For Hf2SN2 (P-3m1), the pressure is sought that brings the maximum zone-centre phonon frequency without LO shift to 674.3 cm⁻¹, within 2.0 cm⁻¹, using PBEsol calculations in VASP. The accessible settings are limited to 0, 3, 6, 9 and 12 GPa.

At 0 GPa, the first run yields 627.2 cm⁻¹. Since the first run sat at the edge of the available settings and fell short of the target, the search can move in one direction only. 6 GPa comes next and yields 652.6 cm⁻¹. A straight line through the last two runs reaches the target at about 11.1 GPa. The nearest available setting, 12 GPa, gives 675.4 cm⁻¹. This matches the target within the tolerance. The search ends here, after three runs.